The study seeks the pressure at which TiH2 (fluorite) has a volume per atom of 6.91 Å³, within 0.01 Å³. We run MACE-MPA-0 in MACE 0.3.16 to find it. Runs are available at 0, 1.5, 3, 4.5 and 6 GPa and at no other setting.

Our first run uses 1.5 GPa and returns 7.03 Å³. It is known that pressure lowers the volume per atom. As the present result is too high, the search continues with 4.5 GPa and finds 6.91 Å³. That meets the target of 6.91 Å³ within the tolerance, and the search stops after two runs.